**Finding a target mean nearest-neighbour distance for SiGe (Pmma) by varying the biaxial strain in the (001) plane**

At which biaxial strain in the (001) plane does the mean nearest-neighbour distance of SiGe (Pmma) reach 2.377 Å, within 0.001 Å? We answer this with calculations using PBEsol in Quantum ESPRESSO 7.5. Runs are available at -1.5, -1, -0.5 and 0 % and at no other settings.

The first run, at 0 %, gives 2.382 Å. Our current value is too high. Because stretching a crystal usually moves its atoms apart, the next run uses -1 %, and the result is 2.372 Å.

From a linear estimate through the last two runs we get about -0.50 %, so we run at the nearest available setting, -0.5 %. It gives 2.377 Å. This lies within the tolerance, so we are done.